We want the strain along [001] under uniaxial stress at which CaSiO3 (cubic perovskite) has a volume per atom of 8.978 Å³, give or take 0.008 Å³. To find it we run PBEsol calculations with VASP. We're limited here, because the only settings available for a run are -4.5, -3, -1.5 and 0 %.

Our opening run at 0 % yields 9.136 Å³. The value so far is too high, and since stretching a crystal usually gives it more volume, the next setting to try is −1.5 %, which gives 9.082 Å³. Following a straight line through the last two results lands us near −4.4 %. Running at the closest setting, −4.5 %, we get 8.980 Å³. That does it: at −4.5 % we get 8.980 Å³, which meets the target of 8.978 Å³, after three runs.

Here are all of those runs again, listed in the order we did them.

\begin{tabular}{lr}
\hline
strain (\%) & volume per atom (Å³) \\
\hline
0 & 9.136 \\
-1.5 & 9.082 \\
-4.5 & 8.980 \\
\hline
\end{tabular}